**Searching crystals that contain gold for a wanted minimum direct gap**

We search 11 crystals that contain gold for one whose minimum direct gap equals 0.7 eV within 0.1 eV. Each candidate in turn gets a calculation with PBEsol in FLEUR. We use crystal structures that PBE relaxed beforehand. For every candidate, we already know the mean atomic mass, listed here:

\begin{tabular}{lr}
\hline
candidate & mean atomic mass (u) \\
\hline
CuAuCl2 (P4/mmm) & 82.9 \\
KLi2AuO2 (I4mm) & 47.0 \\
AlAuO2 (R-3m) & 64.0 \\
Li7AuO4 (R-3m) & 25.8 \\
LiAuO (I4/mmm) & 73.3 \\
KZrAuS3 (Cmcm) & 70.6 \\
CuAuCl2 (P3m1) & 82.9 \\
CuAuI2 (P3m1) & 128.6 \\
Rb3K3Au2O2 (P-4m2) & 80.0 \\
CsAu (CsCl type) & 164.9 \\
LiAuO (Fddd) & 73.3 \\
\hline
\end{tabular}

The choice follows a trend from earlier results for crystals that contain gold: those with a higher mean atomic mass mostly have a smaller minimum direct gap. The search starts with CuAuCl2 (P3m1), whose minimum direct gap comes out as 0.2 eV. Too low, so we pick a crystal with a lower mean atomic mass, namely AlAuO2 at 64.0 u. It yields 1.9 eV. A linear estimate from the last two results points to a mean atomic mass near 77.3 u. The closest remaining candidate is Rb3K3Au2O2 (80.0 u), which yields 0.2 eV. This is too low, so the next candidate has a lower mean atomic mass: KZrAuS3, with 70.6 u. It gives 0.6 eV. This crystal is therefore the one the search looks for.